The target is a substitution energy of 5.94 eV, with a tolerance of 0.20 eV, among 13 chlorine-doped crystals. Each candidate is calculated separately with PBEsol in VASP 6.6.1.

Here is the distance to the site's neighbours of each candidate, taken from earlier calculations:

```
candidate  crystal structure                                                               defect  mean distance to neighbours (Å)
MgCd2S3                 P3m1                                           Cl-doped, cell of 24 atoms                           2.7123
Zr4CN3                  P2/m                                           Cl-doped, cell of 32 atoms                           2.4844
K2Se                  I4/mmm  Cl-doped, +1.5% biaxial strain in the (001) plane, cell of 24 atoms                           3.4427
Cd4TeS3                 P3m1                                           Cl-doped, cell of 32 atoms                           2.7675
AlGaO3                    R3                                           Cl-doped, cell of 40 atoms                           2.4151
NiSbS                  P2_13                                           Cl-doped, cell of 24 atoms                           2.5062
IrRuO4                  Cmmm  Cl-doped, −1.5% biaxial strain in the (100) plane, cell of 24 atoms                           2.1904
Pb2CBr2O3             P4/mbm                                           Cl-doped, cell of 32 atoms                           3.4986
Cd2HgTeS2               P3m1                                           Cl-doped, cell of 24 atoms                           2.9343
CuAgS                   Pnma                                           Cl-doped, cell of 24 atoms                           2.6878
Cd4Te3Se                Pmm2                                           Cl-doped, cell of 32 atoms                           2.8215
WB2                 P6_3/mmc                                           Cl-doped, cell of 48 atoms                           2.2773
ZrTi3O8                   Cm                                           Cl-doped, cell of 36 atoms                           2.4395
```

In earlier results for chlorine-doped crystals, the distance to the site's neighbours and the substitution energy mostly move in opposite directions. A larger distance to the site's neighbours therefore points to a lower substitution energy, and that guides the choice.

The search begins with Cl-doped NiSbS, which gives 0.54 eV. The result is below the target, so I moved to a crystal with a smaller distance to the site's neighbours, namely Cl-doped WB2 at 2.2773 Å. It gives 5.96 eV. The value is acceptably close to 5.94 eV, which makes this crystal the answer.